**Target density of Ti6AlNi (Pm-3) via control of biaxial strain in the (001) plane**

The question is at which biaxial strain in the (001) plane the density of Ti6AlNi (Pm-3) equals 5.00 g/cm³, to within 0.01 g/cm³. It is answered by r2SCAN+rVV10 calculations carried out in the unnamed plane-wave code. Runs are available only at the following settings: -1, -0.5, 0, +0.5 and +1 %.

Starting at 0 %, the result is 4.97 g/cm³.

Because stretching a crystal usually lowers its density, and the value obtained so far is too low, the search moves to -1 %. This run gives 5.03 g/cm³.

A straight line through the last two runs reaches the target at about -0.50 %. The nearest available setting is -0.5 %, which gives 5.00 g/cm³.

The search is terminated: the tolerance is satisfied after three runs.